**Step by step: setting the lattice parameter a of Mg2CdAg (Heusler) with the pressure**

At which pressure does the lattice parameter a of Mg2CdAg (Heusler) reach 6.54 Å? We allow a tolerance of 0.01 Å and find the answer with revPBE+D3(BJ) calculations in Quantum ESPRESSO 7.5. Before we look for an answer, keep in mind that calculations can only be run at a fixed set of settings, namely 0, 2, 4 and 8 GPa.

We begin at 0 GPa. This first run gives 6.63 Å. The value so far is too high. We know that pressure usually shortens the lattice parameters, so the next setting should lie on the side this points to. We try 4 GPa, which gives 6.51 Å. The target lies between the results at 0 GPa and 4 GPa, so the next run is at 2 GPa, which lies between them. It gives 6.56 Å. The search ends without a matching setting. The target of 6.54 Å lies between the results for 2 GPa and 4 GPa, which are neighbouring settings, but neither result is within the tolerance. The closer of the two is 2 GPa, with 6.56 Å. A straight line between the two results would reach the target at about 2.8 GPa.